At which strain along the line at right angles to a shortest lattice vector under uniaxial stress does W2TeSe3 (single layer) attain a minimum direct gap of 1.345 eV, within a tolerance of 0.005 eV? Calculations with PBE in GPAW are used to answer this. Runs can be carried out at 0, +0.75, +1.5 and +2.25 % only.

The first run, at 0 %, gives 1.414 eV. With the first run placed at the limit of the range and its value above the target, the choice of direction is fixed. The workflow proceeds to +1.5 %, for which the result is 1.343 eV. As this lies within the tolerance, the search terminates here. Interpolation between the calculated points places the exact value of 1.345 eV at approximately +1.458 %.